Question: which of the 12 crystals of space group P4/mmm has a Debye temperature of 301.7 K, within 10.0 K? I calculate the Debye temperature with PBEsol in VASP, one candidate at a time. Table of mean nearest-neighbour distance for the candidates, taken from earlier calculations:

<table>
<tr><th>candidate</th><th>mean nearest-neighbour distance (Å)</th></tr>
<tr><td>HfTiCN</td><td>2.1968</td></tr>
<tr><td>ZrNbC2</td><td>2.2699</td></tr>
<tr><td>NbPtRh2</td><td>2.7305</td></tr>
<tr><td>NaLaSn2O6</td><td>2.1751</td></tr>
<tr><td>NaSr2AuO4</td><td>2.1905</td></tr>
<tr><td>Fe2Ni3Pt</td><td>2.4925</td></tr>
<tr><td>Ba2TaAlO6</td><td>2.1326</td></tr>
<tr><td>Sc2AsP</td><td>2.6685</td></tr>
<tr><td>Ba2TeSe</td><td>3.3807</td></tr>
<tr><td>NiPt2Sn</td><td>2.7638</td></tr>
<tr><td>KLaTi2O6</td><td>2.0916</td></tr>
<tr><td>Sr2NbSnO6</td><td>2.1857</td></tr>
</table>

I go by a trend from earlier results for crystals of space group P4/mmm: the ones with a larger mean nearest-neighbour distance mostly have a lower Debye temperature.

I start with KLaTi2O6: 659.6 K. The result is too high. Next is NiPt2Sn, with a mean nearest-neighbour distance of 2.7638 Å, which is larger. It gives 308.6 K. NiPt2Sn meets the target with 308.6 K, after two runs.